Finding the thickness of a film with (110) faces at which CsRbPtCl6 (F-43m) reaches the wanted electron affinity

We want to know at which thickness of a film with (110) faces the electron affinity of CsRbPtCl6 (F-43m) comes to 4.86 eV, give or take 0.02 eV. The calculations were done with PBE in VASP. I should say that runs are possible at 3.7, 7.4, 11 and 14.7 Å and at nothing in between.

At 3.7 Å, the first calculation gave 4.33 eV. The first run was at one end of the available settings, and its result came out too low. That leaves only the settings on one side, so the next run used 11 Å, which gives 4.85 eV. That meets the target within the tolerance, so there was no need to go further. In all, the search used two runs.